At what biaxial strain in the (001) plane does ZnAl2P2I2 (C2) arrive at an in-plane stress of 0.59 GPa, give or take 0.10 GPa? The search below answers this with MACE-MPA-0 calculations in MACE 0.3.16. Runs are available at -2, -1, +1 and +2 % and at no other settings.

The first run, at -1 %, gives -0.57 GPa. So far the result is too low. Physics offers a guide here: more stretching needs more tensile stress. Following that hint, the next run uses +1 % and yields 0.54 GPa. That is within the tolerance, so the search ends there, after two runs.